This entry searches 8 crystals of space group Pm-3m that contain chlorine for one with a band gap of 6.38 eV, within 0.08 eV. Candidates are calculated one by one with HSE06@PBE in GPAW. The crystal structures come from an earlier relaxation with PBE.

The table lists the mean atomic mass of all candidates, known beforehand.

| candidate | mean atomic mass (u) |
|---|---|
| Li4ClF3 | 15 |
| Na3ClO | 24 |
| Na4Br3Cl | 46 |
| CsRb3ICl3 | 78 |
| Ba3CaCl8 | 61 |
| Na4BrCl3 | 35 |
| Li4Br3Cl | 38 |
| Li4Cl3F | 19 |

For crystals of space group Pm-3m that contain chlorine, earlier results indicate that the band gap is mostly smaller where the mean atomic mass is higher. The search uses this to decide which candidate to try.

The first candidate is Li4ClF3. Its band gap is 9.05 eV.

This is too high. The next candidate is Na4Br3Cl, whose mean atomic mass is higher, at 46 u. It gives 5.40 eV.

By a straight line through the two latest results, the target lies near a mean atomic mass of 38 u. Li4Br3Cl is closest among the rest, at 38 u, and gives 6.32 eV.

This is the one that was looked for, with the target of 6.38 eV met.